# A target transverse speed of sound among crystals that contain indium

The target is a transverse speed of sound of 2.57 km/s, with a tolerance of 0.10 km/s. We compute candidates from 14 crystals that contain indium one after the other, using PBEsol in the unnamed code.

Each candidate comes with a known mean atomic mass, as listed here:

| candidate | structure | mean atomic mass (u) |
|---|---|---|
| In4PN3 | P-43m | 66.5 |
| InCu2Sn | P-6m2 | 90.2 |
| Sc2GaInO6 | P-6m2 | 37.0 |
| AlInS2 | C2/c | 51.5 |
| CuInS2 | P-4m2 | 60.6 |
| AlGa2InO6 | P-3m1 | 37.7 |
| Sc3GaInN5 | Imm2 | 38.9 |
| Sc3AlInN5 | R3m | 34.7 |
| Ti3In3Ir2 | P-62m | 109.1 |
| GaInP2 | P-4m2 | 61.6 |
| MgGaInO4 | R3m | 39.0 |
| Ga2InAs3 | P6_3mc | 79.8 |
| GaIn3N4 | P3m1 | 58.8 |
| Al2Ga2InN5 | Imm2 | 37.8 |

Among crystals that contain indium, a higher mean atomic mass has mostly gone together with a lower transverse speed of sound in earlier results, and the search makes use of this.

The search opens with Al2Ga2InN5. Its transverse speed of sound is 4.18 km/s. The result lies above the target. We move to a higher mean atomic mass and choose Ga2InAs3 (79.8 u), which yields 2.51 km/s. The result lies within the tolerance. We take this crystal as the answer and end the search.